The aim was a strain normal to the plane of -1.2 % for MgZnCu6 (P4/mmm), within 0.1 %, by adjusting the biaxial strain in the (110) plane. All runs were r2SCAN calculations in VASP 6.6.1. The calculations can only be run at -1.6, -0.8, +0.8 and +1.6 %.

The first run, at +0.8 %, gave -0.7 %. Because a crystal that is stretched in a plane usually gets thinner across it, a value that is too high tells you which side of the range to search. I therefore went to +1.6 % and got -1.2 %. That falls within the tolerance, so no further runs were needed.